### On the strain along [100] under uniaxial stress required for a prescribed transverse strain of Sr3Ru2O7 (I4/mmm)

This study seeks the strain along [100] under uniaxial stress that brings the transverse strain of Sr3Ru2O7 (I4/mmm) to 0.17 %, within 0.04 %, by means of PBE calculations with Quantum ESPRESSO. Calculations could be carried out only at -2, -1, +1 and +2 %.

A first calculation is made at +1 %, giving −0.19 %. The value obtained so far is too low. Since a crystal that is stretched in one direction usually shrinks across it, the next run used −1 %, which gave 0.20 %. With this result inside the tolerance, the search is complete after two runs in total.